**Tuning the density of Sc2ZrAs2Se2 (Pmmm) by biaxial strain in the (001) plane**

We search for the biaxial strain in the (001) plane that brings the density of Sc2ZrAs2Se2 (Pmmm) to 5.369 g/cm³, with a tolerance of 0.020 g/cm³. Each run uses LDA in GPAW 26.7.0. The choice of settings is limited to -2, -1, 0, +1 and +2 %.

The search begins at 0 %, with a result of 5.470 g/cm³. So far the result is too high. We know that stretching a crystal usually lowers its density. This points to +1 % as the next setting, which gives 5.377 g/cm³. The result lies within the tolerance, and the target of 5.369 g/cm³ is met after two runs.